The task: find the biaxial strain in the (001) plane at which InAlN2 (Pmc2_1) has a volume per atom of 12.900 Å³, give or take 0.020 Å³. Calculations with LDA, run in CP2K, will answer it. For this question, the allowed settings are 0, +0.8, +1.6 and +2.4 %. A run at any other setting is not possible.

The first calculation, at 0 %, gives 12.490 Å³. So far the value is too low. Since stretching a crystal usually gives it more volume, the next setting should lie on the side this points to, so we try +1.6 %. It gives 12.767 Å³. From the last two runs, a linear estimate puts the target at roughly +2.37 %. We take +2.4 %, the nearest available setting, and obtain 12.902 Å³. We are now within the tolerance, which ends the search after three runs.